Question: which of 12 crystals that contain arsenic has a band gap of 0.99 eV, within 0.08 eV? The band gap is calculated for one candidate at a time, with HSE06 in VASP. Structures used here were first relaxed at the r2SCAN level. Already available for all candidates is the mean atomic mass:

| candidate | structure | mean atomic mass (u) |
|---|---|---|
| Al2Ga2Sb3As | Pm | 79.2 |
| BaAsH | R3m | 71.1 |
| Al2SbAs | P-6m2 | 62.7 |
| BeAl2SiAs4 | I-42m | 48.8 |
| Sc4Cu2AsPSe4 | C222 | 60.7 |
| In3AsP2 | P-4m2 | 80.2 |
| GaAl3As4 | Pm | 56.3 |
| In2SbAs | P4/nmm | 106.6 |
| BaCd2AsP | P4mm | 93.6 |
| Al2GaAs2P | Cm | 50.8 |
| CuGeAsSe | R3m | 72.5 |
| In4AsP3 | P-43m | 78.4 |

Choice of candidate uses a trend from earlier results: among crystals that contain arsenic, those with a higher mean atomic mass mostly have a smaller band gap.

1. Starting with BeAl2SiAs4, the band gap comes out at 1.84 eV.
2. To bring the value down, BaAsH is chosen (mean atomic mass 71.1 u, higher). Result: 1.33 eV.
3. The last two results, joined by a straight line, point to a mean atomic mass of about 86.0 u. Taking In3AsP2, at 80.2 u, gives 1.04 eV.

Match found. The search ends with this crystal.